**Screening crystals of space group Cm by Debye temperature**

The task is to find, among 13 crystals of space group Cm, one whose Debye temperature is 97 K within 20 K. The Debye temperature comes from PET-OMAD-S calculations in UPET, run for one candidate at a time.

The table lists the volume per atom for each candidate, as obtained in earlier calculations.

```
candidate     volume per atom (Å³)
Zr2Hf3C2N3                  11.897
GaIn3AsN3                   17.084
AlGa5N6                     11.228
Nb3V3CN5                     9.506
Mg3ZnSe4                    25.187
Na2In2Se3S                  23.045
YAl2In3N6                   13.974
Na2In2SeS3                  21.525
Pb4IBr7                     36.980
TaAgW3                      16.162
AlGaInAs3                   24.494
Si10GeSn                    21.207
Zr3Hf3SiC2N3                13.107
```

For crystals of space group Cm, earlier results link a larger volume per atom to a lower Debye temperature in most cases. This is used to pick the next candidate. I started with Si10GeSn and got a Debye temperature of 453 K. That is too high, so the next pick has a larger volume per atom: Pb4IBr7, with 36.980 Å³. It gives 101 K. That matches the target within the tolerance, so the search stops with this crystal.